The task is to identify which of 12 crystals of three elements has a maximum zone-centre phonon frequency without LO shift of 426.98 cm⁻¹, within 20.00 cm⁻¹. The maximum zone-centre phonon frequency without LO shift is calculated for one candidate at a time with LDA in VASP 6.6.1.

The candidates and their mean nearest-neighbour distance, as obtained in earlier calculations, are listed in the table below.

```
candidate	mean nearest-neighbour distance (Å)
LiTaO2 (P6_3/mmc)	2.087
GaAlN2 (Pmc2_1)	1.897
AlCuAu (half-Heusler)	2.495
RbZn2Al2 (I4/mmm)	2.770
Sn2SeS (P4/mmm)	2.903
BeSnAs2 (R3m)	2.359
LuScO3 (P3m1)	2.120
Li2MgTl (Heusler)	2.841
TiMnCo2 (Heusler)	2.458
GaAlAs2 (Pmc2_1)	2.432
GaAlP2 (Pmc2_1)	2.341
Li6CdCl8 (Fm-3m)	2.519
```

The selection relies on a trend seen in earlier results for crystals of three elements: those with a larger mean nearest-neighbour distance mostly have a lower maximum zone-centre phonon frequency without LO shift.

A first calculation, for RbZn2Al2, gives 247.09 cm⁻¹. Since the result falls short of the target, the next candidate should have a smaller mean nearest-neighbour distance. This is AlCuAu (2.495 Å), which gives 253.23 cm⁻¹. To raise the result, the next crystal has a smaller mean nearest-neighbour distance: LuScO3, at 2.120 Å. Its calculation gives 566.00 cm⁻¹. A straight line through the last two results puts the target at a mean nearest-neighbour distance of about 2.287 Å. Of the remaining candidates, GaAlP2 comes nearest (2.341 Å), and it gives 440.10 cm⁻¹. This is the crystal in question, and no further candidates are examined.